We sought, among 12 crystals of space group Immm, one with a formation energy of -2.9086 eV/atom, within 0.1000 eV/atom. The formation energy was calculated for one candidate at a time, using r2SCAN in VASP. For each candidate, the table below lists the mean nearest-neighbour distance from earlier calculations.

```
candidate,mean nearest-neighbour distance (Å)
Al2GaInTe3Se,2.84
MgCd2S3,2.66
Sr2CuS2O,2.37
LuTaO4,2.00
Y2TaP3O,2.41
Sn3PbSeS3,2.93
Hf2GeO6,2.10
Ta2AlGe,2.69
Ti3V2N5,2.08
Y2TaAs3O,2.47
Y2TaN3O,2.06
AlCu2Ag2,2.65
```

Among crystals of space group Immm, a larger mean nearest-neighbour distance has mostly gone with a higher formation energy in earlier results. The search was guided by this relation.

With LuTaO4 as the first candidate, the formation energy is -3.4722 eV/atom.

With the value below the target, we turned to Hf2GeO6, whose mean nearest-neighbour distance is larger at 2.10 Å, giving -2.8750 eV/atom.

No other candidates were needed, because this crystal meets the target of -2.9086 eV/atom within the tolerance.